Exercise: finding a target density among crystals of 5 elements

We search 12 crystals of 5 elements for a density of 4.25 g/cm³, with a tolerance of 0.10 g/cm³, calculating one candidate at a time with PBEsol in VASP. The table below lists the mean atomic mass of each candidate, which is already known.

| candidate | mean atomic mass (u) |
|---|---|
| TiNbAl3NiRu4 (Amm2) | 68.47 |
| Li4TaNb2BiO12 (C2) | 39.77 |
| AlGa2InP3N (Cm) | 48.52 |
| KMgNiIO6 (P312) | 34.50 |
| Li2SeC2SN2 (Pm) | 22.12 |
| Sr2Ti2P2OF2 (I4/mmm) | 42.99 |
| Ba2Sc4ZrHfO12 (Pm) | 45.81 |
| CaAlSnBO6 (R3) | 29.26 |
| ZrTaWMoSi8 (P2) | 64.72 |
| CoNiPdRuSi8 (Cm) | 45.82 |
| BaSr2TiMoO8 (R3m) | 44.95 |
| Cu2SiGeAs2S2 (R3m) | 55.22 |

To guide the choice, we rely on earlier results for crystals of 5 elements: where the mean atomic mass is higher, the density is mostly higher as well.

First, Li2SeC2SN2 is calculated, giving a density of 1.70 g/cm³. Too low. A higher mean atomic mass should help, so Sr2Ti2P2OF2 is next, with a mean atomic mass of 42.99 u. It gives 4.30 g/cm³. This is the crystal we were looking for, so the search stops here.